At what pressure does the lattice parameter a of GaB3N4 (Imm2) reach 2.622 Å, within 0.001 Å? Calculations with PET-OMAD-S+D3(BJ) in UPET answer this. No setting other than 0, 2, 4, 6 and 8 GPa is open for a run.

The search starts at 0 GPa. The result there is 2.646 Å. The last result was too high. The choice of the next setting follows from the fact that pressure usually shortens the lattice parameters. That setting is 2 GPa. It yields 2.640 Å. A linear estimate from the last two runs puts the target near 8.0 GPa. The run is made at 8 GPa, the closest available setting. The result is 2.622 Å. The search ends here, after three runs. The result is within the tolerance.